We sought the biaxial strain in the (001) plane at which the mean nearest-neighbour distance of GaAs (zinc blende) reaches 2.4651 Å, within 0.0030 Å, using PBEsol calculations in VASP 6.6.1. Within this study, runs can be made at -3, -1.5, 0, +1.5 and +3 % and at no other setting.

Our initial setting of −1.5 % gives 2.4379 Å. At this stage the result was too low. It is known that stretching a crystal usually moves its atoms apart, so 0 % was chosen next, giving 2.4512 Å. Linear estimation from the last two results places the target near +1.6 %, so we ran +1.5 %, which yields 2.4648 Å. No further settings were tried, as this value falls within the tolerance. The search thus required three runs.